The aim is to find the biaxial strain in the (001) plane at which Y2C3N6 (C2/m) has a minimum optical phonon frequency of 114 cm⁻¹, to within 1 cm⁻¹. Runs are made with r2SCAN in the unnamed plane-wave code. The calculations are limited to -4.5, -3, -1.5 and 0 %, and no other settings are possible.

We start at 0 % and obtain 110 cm⁻¹. First run: extreme setting, value too low. Only the settings on one side remain, so -3 % comes next. Result: 118 cm⁻¹. A linear estimate through the two latest runs points to about -1.5 %. Taking the nearest setting, -1.5 %, we obtain 114 cm⁻¹. With this, the target 114 cm⁻¹ is met within the tolerance. The search is complete.